### Finding a target formation energy among crystals that contain cadmium

We search 13 crystals that contain cadmium for a formation energy of −1.096 eV/atom within 0.060 eV/atom, running SevenNet-l3i5 in SevenNet 0.13.0 for one candidate after another.

Previous calculations provide the volume per atom of every candidate, as listed below.

```
candidate             volume per atom (Å³)
CdTe (P3_221)                         32.3
CdSbO3 (R3)                           14.1
ZnCdHg2Te4 (I-42m)                    34.8
InCdAg2 (Pmm2)                        20.2
MgZnCd2O4 (P3m1)                      14.6
ZnCd5O6 (P31m)                        16.2
AlCdAuO4 (R3m)                        12.8
Mn3Zn2CdTe6 (P312)                    24.9
CaCdF4 (C2/m)                         13.9
Ga2CdO4 (spinel)                      11.9
Cd4CCl4 (I4/mmm)                      20.4
Mn2AlInCd2Cu2 (P4mm)                  16.0
Mg2ZnCd3O6 (P2/m)                     12.4
```

For crystals that contain cadmium, earlier results link a larger volume per atom to a higher formation energy in most cases. This trend guides which candidate is tried next.

First, CdTe is calculated, giving a formation energy of −0.370 eV/atom. Since the value is too high, we choose Mn3Zn2CdTe6, whose volume per atom is smaller at 24.9 Å³. The result is −0.144 eV/atom. For Mn3Zn2CdTe6, the result moved the wrong way. The volume per atom is evidently not the only factor. Since the value is too high, we choose ZnCd5O6, whose volume per atom is smaller at 16.2 Å³. The result is −1.078 eV/atom. This crystal matches the target of −1.096 eV/atom, and the search ends after three runs.